**Search of indium vacancies for a wanted defect formation energy**

Which of these 14 indium vacancies has a defect formation energy of 2.4 eV, give or take 0.3 eV? One candidate at a time, r2SCAN calculations in VASP 6.6.1 answer that. Based on earlier calculations, the candidates have the following outward shift of the neighbours:

```
candidate     crystal structure                                                defect  mean outward shift of neighbours (Å)
Hf2InC                 P6_3/mmc                          In vacancy, cell of 31 atoms                                  0.00
Na3InO2                    Pmmm                          In vacancy, cell of 23 atoms                                  0.20
AlIn5N6                    P3m1            In vacancy (site 1 of 5), cell of 35 atoms                                  0.21
AlGa3In4N8                 P3m1            In vacancy (site 2 of 4), cell of 47 atoms                                  0.10
Ga2In3Sb2As3                R3m  In vacancy (next to 1 As and 3 Sb), cell of 29 atoms                                 -0.50
AlIn4As4P                    Cm            In vacancy (site 1 of 4), cell of 29 atoms                                 -0.28
GaInAs2                   P-4m2                          In vacancy, cell of 31 atoms                                 -0.28
ScZnInO4                    R3m                          In vacancy, cell of 27 atoms                                  0.28
Al2In3As2P3                  Cm            In vacancy (site 1 of 3), cell of 29 atoms                                 -0.27
InAlSb2                   P-4m2                          In vacancy, cell of 31 atoms                                 -0.32
MgIn2O4                  spinel                          In vacancy, cell of 27 atoms                                  0.21
AlIn7Sb2As6                  Pm            In vacancy (site 1 of 7), cell of 31 atoms                                 -0.25
MgAlInO4                   Imma                          In vacancy, cell of 27 atoms                                  0.07
AlGaIn2O6                 P-6m2                          In vacancy, cell of 29 atoms                                  0.24
```

To pick the next candidate, it helps that earlier results for indium vacancies show the defect formation energy mostly rising with the outward shift of the neighbours: a larger outward shift of the neighbours tends to mean a higher defect formation energy. For the In vacancy in MgAlInO4, the first candidate, the calculation gives 8.6 eV. That is too high, so a crystal with a smaller outward shift of the neighbours comes next: the In vacancy in Ga2In3Sb2As3, whose outward shift of the neighbours is -0.50 Å. It gives 2.0 eV. That is too low, so a crystal with a larger outward shift of the neighbours comes next: the In vacancy in InAlSb2, whose outward shift of the neighbours is -0.32 Å. It gives 3.0 eV. So the search ends without a match. Going by the results so far and the rule that guided the search, the crystal we want should have an outward shift of the neighbours between -0.50 Å and -0.32 Å, but none of the untried candidates lies in that window. The closest I got was the In vacancy in Ga2In3Sb2As3, at 2.0 eV.